A wanted volume per atom for Zn6WTeN8 (Pm): finding the right strain along [001] under uniaxial stress

For Zn6WTeN8 (Pm), a volume per atom of 12.706 Å³ is wanted, with a tolerance of 0.010 Å³. The strain along [001] under uniaxial stress is changed from run to run, and the volume per atom is calculated each time with SevenNet-l3i5 in SevenNet 0.13.0. For this question, the settings at which runs can be carried out are -2.4, -1.2, 0, +1.2 and +2.4 %, and no others.

First, the calculation is run at 0 %, giving 12.827 Å³.

A value that is too high has been obtained. As stretching a crystal usually gives it more volume, the next run is made at −2.4 %. This run yields 12.709 Å³. The result is close enough to the target, 12.706 Å³, and no further runs are needed. In total, two runs were made.